Here the density of CsRbHf2Cu2N4 (I-42m) should come out at 6.77 g/cm³, within 0.01 g/cm³. The unknown is the biaxial strain in the (001) plane. We search for it with PET-OMAD-S runs in UPET 0.3.1. Only a fixed set of settings is allowed: 0, +0.5, +1 and +1.5 %.

A first calculation at +1 % gives 6.72 g/cm³. So far the value is too low. Since stretching a crystal usually lowers its density, the search moves to +0.5 %. The result is 6.77 g/cm³. That is close enough to 6.77 g/cm³. The search stops after two runs.